We searched 10 crystals of space group R3m for a crystal whose maximum zone-centre phonon frequency without LO shift equals 1016.28 cm⁻¹ to within 10.00 cm⁻¹, calculating one candidate at a time with LDA in CP2K 2026.2. The volume per atom of each candidate, known from earlier calculations, is listed below.

| candidate | volume per atom (Å³) |
|---|---|
| GeSn2C | 20.8 |
| Al2SeS | 22.3 |
| B2PN | 8.5 |
| GaSbTe3 | 28.4 |
| SnPbSeS | 25.0 |
| AlInBiAs | 29.1 |
| AlInSbAs | 27.9 |
| InSbTe2S | 27.2 |
| AlInSbP | 26.4 |
| GePbAsP | 27.7 |

For crystals of space group R3m, previous results indicated that a larger volume per atom was mostly accompanied by a lower maximum zone-centre phonon frequency without LO shift. This trend was used to choose the next candidate.

Starting with GaSbTe3, we obtained 173.05 cm⁻¹.

The result was too low, so a crystal with a smaller volume per atom was chosen next: B2PN, with a volume per atom of 8.5 Å³. It gave 1009.58 cm⁻¹.

This matched the target of 1016.28 cm⁻¹ within the tolerance, so this crystal was the one being looked for.